I looked for a crystal among 14 crystals that contain iodine whose formation energy is -0.3528 eV/atom to within 0.0400 eV/atom, computing one at a time with PET-OMat-S+D3(BJ) in UPET.

The mean nearest-neighbour distance of every candidate is already known from previous calculations:

```
candidate,structure,mean nearest-neighbour distance (Å)
KBaI3,R-3,3.4216
Cs2V2I3Br3,P-6m2,2.9560
CaCdI4,P2/m,3.0402
Be2AsI,P3m1,2.2492
Sb2SeSI2,Pmc2_1,2.7667
Bi2I5Br,Cm,3.0188
LuCuSbI,P3m1,2.6366
MgAlSe2I,P2/m,2.5950
Ag2HgI4,I-4,2.8234
MgCdI4,C2/m,2.9355
AsSI,Pnma,2.5039
ScAgI4,P2/m,2.8990
Ag2HgI4,P-42m,2.8207
PbI2,P3m1,3.2382
```

Among crystals that contain iodine, those with a larger mean nearest-neighbour distance have mostly had a lower formation energy in earlier results. That guides which candidate to try.

First candidate Be2AsI, result -0.1500 eV/atom.

Since the value is too high, the next candidate is AsSI, whose mean nearest-neighbour distance is larger (2.5039 Å). Result: -0.3659 eV/atom.

So this one matches -0.3528 eV/atom, and the search ends here.